Here is how I searched 12 crystals of space group Imm2 for a minimum optical phonon frequency of 35 cm⁻¹, to within 4 cm⁻¹. Each candidate was calculated separately with PET-OMat-S in UPET 0.3.1.

I already had the bulk modulus of every candidate from previous calculations, listed below.

```json
[
  {"candidate": "Mn2HgS3", "bulk modulus (GPa)": 54.7},
  {"candidate": "SiGe8C", "bulk modulus (GPa)": 69.8},
  {"candidate": "MgZnHg3Te5", "bulk modulus (GPa)": 34.5},
  {"candidate": "ZrHf3N4", "bulk modulus (GPa)": 237.8},
  {"candidate": "CoPdPt", "bulk modulus (GPa)": 175.5},
  {"candidate": "CdHg2S3", "bulk modulus (GPa)": 50.1},
  {"candidate": "GeSn3C2", "bulk modulus (GPa)": 81.4},
  {"candidate": "ZrNb2CN2", "bulk modulus (GPa)": 265.6},
  {"candidate": "Si5Sn", "bulk modulus (GPa)": 75.5},
  {"candidate": "CoNiPt", "bulk modulus (GPa)": 171.6},
  {"candidate": "AlGa2Sb2P", "bulk modulus (GPa)": 53.2},
  {"candidate": "Bi3N5", "bulk modulus (GPa)": 92.7}
]
```

For crystals of space group Imm2, previous results suggest that a higher bulk modulus tends to mean a higher minimum optical phonon frequency, and I picked candidates accordingly.

1. For ZrNb2CN2, my first calculation, I got 125 cm⁻¹.
2. The result exceeded the target, and a candidate with a lower bulk modulus was chosen, GeSn3C2 at 81.4 GPa. This gave 71 cm⁻¹.
3. Too high. Next I took MgZnHg3Te5, whose bulk modulus is lower (34.5 GPa), and got 21 cm⁻¹.
4. A straight line through the last two results puts the target at a bulk modulus of about 47.6 GPa. Of the crystals left, CdHg2S3 comes nearest (50.1 GPa), and it gave 28 cm⁻¹.
5. Joining the last two results with a straight line, I expected the target at a bulk modulus of roughly 65.7 GPa. So I took SiGe8C (69.8 GPa) and got 62 cm⁻¹.
6. From a linear estimate based on the last two results, the target should be near a bulk modulus of 54.2 GPa. The closest remaining candidate is Mn2HgS3, at 54.7 GPa, which gave 37 cm⁻¹.

So this one fits, and I did not need to look further.